### Matching a wanted bulk modulus across crystals of four elements

This workflow searches 11 crystals of four elements for one whose bulk modulus equals 169 GPa to within 6 GPa, calculating candidates one after another with MACE-MPA-0+D3(BJ) in MACE 0.3.16. As a starting point, the workflow draws on earlier calculations of the mean nearest-neighbour distance, listed here for every candidate.

```
candidate   structure  mean nearest-neighbour distance (Å)
GeSnSb4Te8         Cm                               2.9796
YSc2In2N5        Immm                               2.2709
Na2ZnSiO4      C222_1                               1.8435
AlGa2InO6          R3                               1.9356
MgCd2HgTe4         Cm                               2.8078
TiSnSeS3         P3m1                               2.5180
Mg2ScGa3O8         Cm                               1.9529
Mg2SiSnO6          R3                               1.8903
LaScNb2O8          C2                               1.9754
LaGaB2O6           R3                               1.5492
In3BiTe5Se         Cm                               2.9127
```

In earlier results for crystals of four elements, crystals whose mean nearest-neighbour distance is larger mostly have a bulk modulus that is lower, which serves as a guide for the selection. The search starts with LaScNb2O8, and the calculation gives 142 GPa. The result falls short of the target, so the search moves to Mg2SiSnO6, whose mean nearest-neighbour distance of 1.8903 Å is smaller. It gives 166 GPa. This crystal is therefore the one the search was looking for, and the search ends after two runs.